The volume per atom should be 12.31 Å³, within 0.70 Å³. Candidates: 11 crystals of space group P3m1, calculated in turn with r2SCAN in the unnamed code. The table lists the mean atomic mass, known beforehand, for each candidate.

| candidate | mean atomic mass (u) |
|---|---|
| Ca2CdHgS4 | 65.17 |
| Sr3ZrTiRuO9 | 43.13 |
| NbVCO | 42.96 |
| In6Sb3As2P | 102.92 |
| HfVWC3 | 74.88 |
| Al3SbAs2 | 58.76 |
| BeCdTeSe | 82.00 |
| HfWC | 124.78 |
| WC | 97.93 |
| Ti2MoCN2 | 38.62 |
| Ti3TaAl2N2 | 50.82 |

Earlier results for crystals of space group P3m1 show that those with a higher mean atomic mass mostly have a larger volume per atom. This guides the choice of the next candidate. First candidate: Ti2MoCN2, volume per atom 9.84 Å³. To bring the value up, Ti3TaAl2N2 is chosen for its higher mean atomic mass (50.82 u). Result: 13.24 Å³. Drawing a straight line through the last two results gives about 47.48 u for the mean atomic mass. Of those left, Sr3ZrTiRuO9 (43.13 u) is nearest: 12.71 Å³. This crystal matches the target within the tolerance, which ends the search after three runs.